# The electron affinity of films that contain mercury and a search for a target value

Among 16 films that contain mercury, I look for one with an electron affinity of 3.961 eV, allowing 0.080 eV either way. Each candidate is calculated separately with HSE06@PBE in GPAW 26.7.0. The geometries were fixed in advance by a relaxation with PBE, and these calculations used them as they were. For each candidate, the band gap is known from earlier calculations and is given here.

\begin{tabular}{lrrr}
\hline
candidate & crystal structure & film & band gap (eV) \\
\hline
ZnCdHgS3(11-20) & P3m1 & 6.1 Å & 2.460 \\
Cd3Hg3Te2S4(11-20) & – & 7 Å, S at the surface & 1.113 \\
Zn2Cd2Hg2Te3S3(010) & – & 9 Å, S at the surface & 1.241 \\
Cd2HgSeS2(11-20) & P3m1 & 6.4 Å & 2.111 \\
Cd2HgTe3(100) & I-4m2 & 9.4 Å & 1.645 \\
Na2HgO2(110) & I4/mmm & 9.8 Å & 3.344 \\
HgWTeO6(100) & P-42\_1m & 5.3 Å & 4.397 \\
Zn3CdHg2Se6(010) & Cm & 12.7 Å & 1.635 \\
MgZn3CdHgO6(10-10) & – & 10 Å, Hg at the surface & 2.577 \\
Mg2CdHgTe4(010) & Cm & 4.7 Å & 2.763 \\
ZnCdHg2S4(010) & Cm & 6.2 Å & 2.221 \\
Cd3Hg3Te2Se4(11-20) & – & 7 Å, Se at the surface & 1.317 \\
Zn2CdHgS4(11-20) & P3m1 & 6.0 Å & 2.862 \\
MgHgS2(11-20) & R3m & 8.3 Å & 2.580 \\
BaHgO2(11-20) & R-3m & 4.2 Å & 4.166 \\
MgHg2SeS2(11-20) & P3m1 & 8.5 Å & 2.033 \\
\hline
\end{tabular}

Earlier results for films that contain mercury show that those with a larger band gap mostly have a smaller electron affinity. I use this to guide my choice.

My first calculation is for ZnCdHgS3(11-20), and it gives 4.095 eV. Since the value is too high, I choose a crystal with a larger band gap, namely MgZn3CdHgO6(10-10) at 2.577 eV. Its result is 4.721 eV. The rule of thumb fails for MgZn3CdHgO6(10-10): its result lies further from the target. So the band gap is only part of the picture, and I keep searching. Since the value is too high, I choose a crystal with a larger band gap, namely Na2HgO2(110) at 3.344 eV. Its result is 2.802 eV. Fitting a straight line through the two latest results, I estimate a band gap of about 2.881 eV. No remaining crystal is closer than Zn2CdHgS4(11-20), with 2.862 eV, which gives 3.933 eV. So this is the crystal the search was after, and I stop here.